# Target mean nearest-neighbour distance of LiCd2Ge (F-43m): scan over pressure

At which pressure does the mean nearest-neighbour distance of LiCd2Ge (F-43m) come to 2.9081 Å, within 0.0040 Å? Runs with PBE in GPAW 26.7.0 were made to find out. Only the settings 0, 1.5, 3 and 4.5 GPa were available for the runs.

A first run at 0 GPa gave 2.9625 Å. The value so far was too high. Since pressure usually brings the atoms closer together, the next run used 3 GPa, which gave 2.9086 Å. This was within the tolerance, and the search ended after two runs.